For Fe3CoNi8 (Pmmm), the biaxial strain in the (100) plane is varied until the mean nearest-neighbour distance equals 2.4491 Å within 0.0030 Å. Each run is an EAM calculation in LAMMPS 22 Jul 2025. Only the settings -2.25, -1.5, -0.75 and 0 % can be run.

The first run, at 0 %, gives 2.5020 Å. The current value is too high. Since stretching a crystal usually moves its atoms apart, the next run uses -1.5 %. It gives 2.4668 Å. The last two runs, joined by a straight line, give an estimate of about -2.25 %. The next run is at -2.25 %, the nearest setting available, and gives 2.4479 Å. The target of 2.4491 Å is met within tolerance, and the search stops here.